## Selecting from crystals of three elements by maximum zone-centre phonon frequency without LO shift

Among 15 crystals of three elements, we seek one with a maximum zone-centre phonon frequency without LO shift of 927.63 cm⁻¹ (within 30.00 cm⁻¹). Candidates are calculated singly, with PBEsol in VASP, until one meets this. For each candidate, the mean nearest-neighbour distance is already known from previous calculations. These values are collected below.

\begin{tabular}{lrr}
\hline
candidate & structure & mean nearest-neighbour distance (Å) \\
\hline
ScGa2Ni2 & I4/mmm & 2.449 \\
MgCuSe2 & P-6m2 & 2.511 \\
HfWO5 & I4mm & 1.867 \\
Al6CuW & P4/mmm & 2.712 \\
ZrTiH2 & Pmmm & 1.905 \\
InAu2Pd & Pmmm & 2.868 \\
Sc3SnN & Pm-3m & 2.387 \\
Ca6SnO8 & Fm-3m & 2.251 \\
ZnGeAs2 & I-42d & 2.440 \\
Mg2ZnS3 & P-3m1 & 2.552 \\
Si5GeN8 & R-3m & 1.819 \\
LiInSe2 & Pna2\_1 & 2.543 \\
KMgF3 & cubic perovskite & 2.157 \\
W2MoO9 & P-3m1 & 1.899 \\
NiPdSi2 & Pmmn & 2.367 \\
\hline
\end{tabular}

The choice is guided by earlier results for crystals of three elements, in which those with a larger mean nearest-neighbour distance mostly have a lower maximum zone-centre phonon frequency without LO shift. Starting with Al6CuW, we obtain a maximum zone-centre phonon frequency without LO shift of 360.21 cm⁻¹. The result is below the target. We therefore move to a smaller mean nearest-neighbour distance and take KMgF3 (2.157 Å), which gives 468.63 cm⁻¹. That is too low, so the next candidate is a crystal with a smaller mean nearest-neighbour distance: Si5GeN8, whose mean nearest-neighbour distance is 1.819 Å. It gives 927.43 cm⁻¹. Since this agrees with 927.63 cm⁻¹, the crystal sought has been found, after three runs.